For In2AsP (P-4m2), the aim is a transverse strain of 0.40 %, within 0.08 %, and the quantity to be varied is the strain along [001] under uniaxial stress. The calculations were carried out at the GFN1-xTB level in tblite. Calculations are, however, available only at -2, -1, +1 and +2 %, so the answer must be drawn from these settings alone.

We begin at +1 %, which gives -0.39 %.
It is known that a crystal that is stretched in one direction usually shrinks across it. As the result obtained so far is too low, the search moves accordingly to -1 %, where the value is 0.40 %.
The target of 0.40 % is thereby met to within the tolerance, and the search stops here.